For Hf6CN5 (C2/m), the strain along [100] under uniaxial stress is sought at which a density of 13.890 g/cm³ is obtained, with a tolerance of 0.010 g/cm³. All runs were carried out with PET-OMAD-S in UPET 0.3.1. The set of settings for which runs are possible is limited to -1.6, -0.8, 0, +0.8 and +1.6 %.

The initial run is performed at 0 % and gives 13.864 g/cm³. It is known that stretching a crystal usually lowers its density. With the value so far too low, -1.6 % was therefore calculated next, giving 14.000 g/cm³. As the results at -1.6 % and 0 % lie on opposite sides of the target, -0.8 % is tried next, yielding 13.931 g/cm³. Between the neighbouring settings -0.8 % and 0 %, the calculated values enclose the target of 13.890 g/cm³, yet neither is close enough to it. Of the two, 0 % is closer, giving 13.864 g/cm³. The target is estimated by linear interpolation to be reached near -0.31 %.

For reference, the full sequence of runs is provided in the table that follows.

| strain (%) | density (g/cm³) |
|---|---|
| 0 | 13.864 |
| -1.6 | 14.000 |
| -0.8 | 13.931 |